## Setting the minimum direct gap of SnSe2 (CdI2 type) by means of the number of layers

At what number of layers does the minimum direct gap of SnSe2 (CdI2 type) come to 0.983 eV, within 0.004 eV? Calculations with PBE+D3(BJ) in GPAW with local orbitals provide the answer. I could run the calculations only at the following settings: 1, 2, 3 and 5 layers.

A first run at 3 layers resulted in 0.972 eV. The result lay below the target, and with only one run the direction was unclear. A run at 5 layers gave 0.891 eV. That step took the value away from the target. The next run was at 2 layers, on the opposite side, and gave 0.983 eV. Since this value lies within the tolerance, no further runs were needed, and the search took three runs in total.